Tuning the minimum direct gap of LiBO2 (P2_1/c) by strain along [001] under uniaxial stress

The search concerns LiBO2 (P2_1/c) and asks which strain along [001] under uniaxial stress brings its minimum direct gap to 5.692 eV, within 0.009 eV. The answer is obtained from PBEsol calculations in VASP. Calculations are available only at -2.25, -1.5, -0.75 and 0 %.

Starting at 0 %, the calculation gives 5.518 eV. A value that is too low at the very edge of the range leaves only one direction open. Accordingly, -1.5 % is tried next, with a result of 5.635 eV.

A straight line through the two most recent results suggests the target near -2.23 %. The closest available setting is at -2.25 %, and there the value is 5.697 eV. With this result inside the tolerance, the search is complete after three runs.